At which strain along [110] under uniaxial stress does the mean nearest-neighbour distance of RuSi (CsCl type) reach 2.515 Å, within 0.002 Å? We answer this with PBE calculations in CP2K 2026.2. The calculations can be set up for the following settings and no others: -3, -2, -1 and 0 %.

We start at 0 % and obtain 2.546 Å. The value so far is too high. Since stretching a crystal usually moves its atoms apart, the next run uses -1 %. It gives 2.530 Å.

The linear estimate from the last two runs is about -1.9 %. We use the closest setting, -2 %, and get 2.515 Å. The result lies within the tolerance, and the target of 2.515 Å is met after three runs.